Search over 13 films with (111) faces. Target surface energy: 0.617 J/m² within 0.080 J/m². Each candidate is a separate PBEsol calculation in the unnamed code. The following table gives the mean nearest-neighbour distance of each candidate. All values come from earlier calculations.

```
candidate,crystal structure,film,mean nearest-neighbour distance (Å)
AlFe3(111),Cu3Au type,10.4 Å,2.48
GdPt3(111),Cu3Au type,11.8 Å,2.84
Sc6In2O(111),Fm-3m,5.1 Å,2.40
Th3Y(111),Cu3Au type,8.6 Å,3.43
Mg2C(111),antifluorite,15.7 Å,2.35
CoSi2(111),fluorite,18.4 Å,2.29
YSn3(111),Cu3Au type,5.4 Å,3.25
NaPb3(111),Cu3Au type,8.4 Å,3.37
AuSn2(111),fluorite,7.7 Å,2.85
In8Ag3Au(111),Pm-3m,7.6 Å,2.81
V(111),bcc,16.2 Å,2.45
CoPt3(111),Cu3Au type,6.6 Å,2.66
Cs2SnI6(111),Fm-3m,6.7 Å,3.09
```

The search relies on earlier results for films with (111) faces. In these, the surface energy is mostly lower where the mean nearest-neighbour distance is larger. The search starts with CoPt3(111), which gives 1.968 J/m². Too high. So the next pick has a larger mean nearest-neighbour distance. YSn3(111), with 3.25 Å, gives 0.642 J/m². The target was 0.617 J/m². This crystal meets it. No further candidates are needed.